The question here is at which thickness of a film with (10-10) faces the minimum direct gap of InAs (wurtzite) reaches 0.37 eV, within 0.05 eV. I answered it with PBE calculations in GPAW 26.7.0. Keep in mind that we can run it at 3.8, 7.6, 11.3 and 15.1 Å, and at no other setting.

At 7.6 Å, the first calculation gave 0.79 eV.

That is too high, and from one run alone it isn't clear which way to go, so the second run was at 15.1 Å. It gave 0.35 eV.

That meets the target within the tolerance, so there was no need to go further. In all, the search used two runs.